Target maximum zone-centre phonon frequency without LO shift in crystals that contain germanium

Which of 13 crystals that contain germanium has a maximum zone-centre phonon frequency without LO shift of 717.78 cm⁻¹, within 30.00 cm⁻¹? The maximum zone-centre phonon frequency without LO shift is calculated with SevenNet-0 in SevenNet, one candidate at a time. The following table gives the known mean atomic mass of every candidate.

| candidate | structure | mean atomic mass (u) |
|---|---|---|
| Si3Ge3N8 | C2 | 29.6 |
| BeGeN2 | I-42d | 27.4 |
| Co3W3Si2Ge | P-6 | 95.2 |
| SiGeSn2O8 | I-4 | 38.8 |
| PdPt7Si7Ge | Pm | 108.8 |
| Ag2HgGeSe2S2 | Fmm2 | 88.9 |
| VMo3Si4Ge4 | Imm2 | 61.8 |
| Hf3CoPd2Ge3 | Amm2 | 113.9 |
| NbInGe2O6 | Amm2 | 44.9 |
| SiGe2SnO8 | Cmmm | 35.0 |
| Ge6TeSe5 | Cm | 79.9 |
| Ge2Bi2Te5 | Cm | 133.5 |
| MgGeO3 | Cm | 29.0 |

Among crystals that contain germanium, a higher mean atomic mass has mostly gone with a lower maximum zone-centre phonon frequency without LO shift in earlier results, and the search uses this as a guide.

1. First, Co3W3Si2Ge is calculated. Its maximum zone-centre phonon frequency without LO shift is 362.53 cm⁻¹.
2. Below target, so the search moves to NbInGe2O6, with a lower mean atomic mass (44.9 u), and obtains 724.20 cm⁻¹.

This crystal fits the requirement within the tolerance, which completes the search after two runs.